# The elastic constant C11 of crystals of space group R3m that contain nitrogen: a search for a wanted value

Which of these 11 crystals of space group R3m that contain nitrogen has an elastic constant C11 of 186.09 GPa, within 10.00 GPa? To find out, we calculate the elastic constant C11 candidate by candidate, with SevenNet-l3i5 in SevenNet 0.13.0. Before starting, it helps to recall the formation energy of the candidates, known from earlier calculations:

```
candidate  formation energy (eV/atom)
Al2GaB2N5                       -0.81
HfTi4V2N7                       -1.55
Zr2Hf3NO4                       -2.14
Ti2GaN                          -1.22
Hf4TiCN4                        -1.64
HfTi3TaN5                       -1.61
CdGeN2                           0.30
YAlGa2N4                        -0.61
MgRuN2                          -0.13
HfTi3VN5                        -1.60
HfVCN                           -1.08
```

In earlier results for crystals of space group R3m that contain nitrogen, crystals whose formation energy is higher mostly have an elastic constant C11 that is lower. This gives us a reasonable order in which to try the candidates.

We start the search with HfVCN and obtain 502.94 GPa. That lies above the target, so we look for a higher formation energy. The choice is CdGeN2, whose formation energy is 0.30 eV/atom, and the result is 176.38 GPa. The result lies within the tolerance, which makes this the crystal sought. No further candidates need to be checked.